## PbSe (rock salt): setting the density by share of Se replaced by S

Goal: find the share of Se replaced by S at which PbSe (rock salt) has a density of 7.21 g/cm³ within 0.03 g/cm³, using PBE calculations in CP2K. Runs are possible only at 0, 25, 50, 75 and 100 %.

At 50 %, the first run gives 7.50 g/cm³.

Since the value is too high and a single run cannot tell the direction, 25 % is tried next, giving 7.66 g/cm³.

Drawing a straight line through the last two points puts the target near 95 %, so 100 % comes next and gives 7.19 g/cm³.

This falls within the tolerance, so the search for 7.21 g/cm³ ends with three runs.